Calculations with PBE in VASP are used to find the biaxial strain in the (010) plane at which ZrTiSi2 (P2_1/m) has a volume per atom of 16.322 Å³, within 0.020 Å³. Calculations can be performed at -0.5, 0, +0.5 and +1 % only.

The search starts at +1 %, where the result is 16.632 Å³.
The current value is too high. Since stretching a crystal usually gives it more volume, the next run uses +0.5 %, which gives 16.529 Å³.
A straight line through the last two runs reaches the target at about −0.50 %. The nearest available setting is −0.5 %, which gives 16.323 Å³.
The target of 16.322 Å³ is met within the tolerance after three runs.